Target: transverse strain of Ba3HfTi2O9 (Pmm2) equal to −0.41 % within 0.05 %, varying strain along [010] under uniaxial stress. Method r2SCAN, code VASP. The setting can only take the values -1.6, -0.8, +0.8 and +1.6 %.

I began at +0.8 % and got −0.23 %. The value so far is too high. Since a crystal that is stretched in one direction usually shrinks across it, the next setting to try is +1.6 %, which gives −0.44 %. That is within the tolerance of the target, so the search stops here after two runs. Interpolated between the runs, −0.41 % exactly corresponds to about +1.486 %.